Calculations at the PBEsol level in Quantum ESPRESSO are used here to find at which biaxial strain in the (001) plane the phonon-limited electron mobility at 300 K normal to the strained plane of Mg2ZnO3 (I4/mmm) equals 247.19 cm²/(V s), within 2.00 cm²/(V s). The mobility also draws on other calculations: HSE06 bands from VASP, and GGA electron–phonon couplings from Quantum ESPRESSO. Runs are possible only at the following settings: 0, +0.75, +1.5 and +2.25 %.

At 0 %, the first result is 258.85 cm²/(V s). Starting from an end setting gave a result that is too high. The search therefore proceeds in the one direction left open, to +1.5 %, where the result is 232.13 cm²/(V s). Next, +0.75 % is chosen as the setting nearest to +0.65 %, where a straight line through the last two runs meets the target. It gives 246.03 cm²/(V s). Being within the tolerance, this result concludes the search.

The table below lists every run described above, in the order in which it was made.

| strain (%) | phonon-limited electron mobility at 300 K normal to the strained plane (cm²/(V s)) |
|---|---|
| 0 | 258.85 |
| 1.5 | 232.13 |
| 0.75 | 246.03 |